The aim was a density of 5.036 g/cm³ for Cs2AgBiBr6 (Fm-3m), within 0.010 g/cm³, by adjusting the share of Br replaced by I. All runs were PBEsol calculations in VASP 6.6.1. The set-up only allows runs at 0, 33.3, 66.7, 83.3 and 100 %, so I can't check any intermediate values.

Starting at 83.3 %, I obtained 5.223 g/cm³. That is above the target. To see which way the value moves, a second run was needed, and at 66.7 % it gave 5.193 g/cm³. Still short of the target, though heading the right way, so I pushed on to 33.3 % and got 5.117 g/cm³. That was the right direction but not far enough. Continuing to 0 % gave 5.038 g/cm³. That falls within the tolerance, so no further runs were needed.